Calculations with TPSS in VASP are run on one candidate at a time to find which of 12 crystals of four elements has an effective electron mass of 0.42 mₑ, within 0.02 mₑ.

The following table lists the candidates together with their band gap, which earlier calculations had already provided.

| candidate | structure | band gap (eV) |
|---|---|---|
| Sr3Hf2SnO9 | P4/mmm | 3.014 |
| K2Mg2SbP | P4mm | 1.291 |
| Sr3Ti2SnO9 | P4/mmm | 1.942 |
| AlGa2SbAs2 | I-4m2 | 0.356 |
| KYMgN2 | P-4m2 | 1.111 |
| Al2Ga3InP6 | P3m1 | 1.082 |
| Ca2HfPbO6 | P4/mmm | 1.000 |
| SiGe2SnO8 | Imm2 | 1.628 |
| BaCaTi2O6 | Amm2 | 2.043 |
| Mg2GeSn2O8 | C2/m | 1.799 |
| Sr3Zr2SnO9 | P4/mmm | 2.943 |
| Sr2HfGeO6 | Fm-3m | 4.409 |

Earlier results for crystals of four elements show that those with a larger band gap mostly have a larger effective electron mass, and this guided the choice of candidates.

1. A first calculation, for KYMgN2, returns 0.32 mₑ.
2. The result is too low. A crystal with a larger band gap is chosen next, namely Mg2GeSn2O8, with 1.799 eV, and the calculation gives 0.29 mₑ.
3. With Mg2GeSn2O8, the result moved the wrong way despite the rule of thumb, so other factors besides the band gap play a part. The search is continued. To bring the value up, the search turns to Sr3Hf2SnO9, which has a larger band gap of 3.014 eV. Its result is 0.42 mₑ.

This crystal is the one that was looked for, and the search stopped here.